The question is at which pressure the density of AlCo (CsCl type) reaches 6.09 g/cm³, within 0.03 g/cm³. This can be answered with calculations using MEAM in LAMMPS. Runs can be set up at 0, 5, 10 and 15 GPa, but not at any setting other than these.

At 15 GPa the result is 6.60 g/cm³. So far the result is too high, and because pressure raises the density, the search moves to 10 GPa. That run gives 6.45 g/cm³. Fitting a straight line to the last two runs gives roughly −2.0 GPa. Taking the nearest available setting, 0 GPa, the result is 6.10 g/cm³. That is within tolerance of the target, so the search stops here.